The minimum direct gap across sheets that contain tin and the search for a match

The question here is which of 14 sheets that contain tin has a minimum direct gap of 1.698 eV to within 0.050 eV. We calculate the minimum direct gap candidate by candidate with LDA, using SIESTA 5.4.2.

For reference, the table below lists the mean nearest-neighbour distance of each candidate, taken from earlier calculations.

| candidate | form | mean nearest-neighbour distance (Å) |
|---|---|---|
| SnSb2Te2Se2 | single layer | 2.93 |
| InSnBiTe4 | single layer | 3.02 |
| SnBiSbS4 | turned 180°, S over a deeper S | 2.76 |
| HgSnSe2 | single layer | 2.68 |
| HfSnO3 | single layer | 2.08 |
| TiSn2S6 | single layer | 2.49 |
| SnBiSbTe4 | turned 180°, Te over Bi | 3.06 |
| SnO | 3 layers | 2.23 |
| Sn3Se5S | 2 layers | 2.67 |
| CdSn3O4 | 2 layers | 2.18 |
| SnPbSe2 | single layer | 2.76 |
| PtSnSe2S2 | 2 layers | 2.46 |
| HfSn2S6 | single layer | 2.55 |
| ZrPtSnSe6 | single layer | 2.57 |

In earlier results for sheets that contain tin, candidates with a larger mean nearest-neighbour distance mostly had a smaller minimum direct gap, so we let the mean nearest-neighbour distance steer the search.

We begin with PtSnSe2S2, whose minimum direct gap comes out at 0.953 eV.

The result falls short of the target, which points to a smaller mean nearest-neighbour distance. We therefore take SnO (2.23 Å) and obtain 1.718 eV.

That result lies within the tolerance, which makes this crystal the one sought. The search took two runs in total.